# Solution: the share of Si replaced by Al needed for a given density of states near the Fermi level of Si4Ge3C (P-43m)

Problem: find the share of Si replaced by Al for which the density of states near the Fermi level of Si4Ge3C (P-43m) is 0.06 states/eV per atom, within 0.01 states/eV per atom. Method: calculations with rSCAN, carried out in GPAW. The structures used here come from an earlier relaxation with PBEsol. We are restricted to runs at 0, 6.25, 12.5 and 25 %.

A first run is made at 6.25 %, and it gives 0.14 states/eV per atom. The first result exceeds the target. A second point is needed to see the direction, so we calculate at 25 % and get 0.25 states/eV per atom. The direction was wrong, so we go to the other side and run at 0 %. The result is 0.06 states/eV per atom. That result is close enough to 0.06 states/eV per atom, and the search stops after three runs.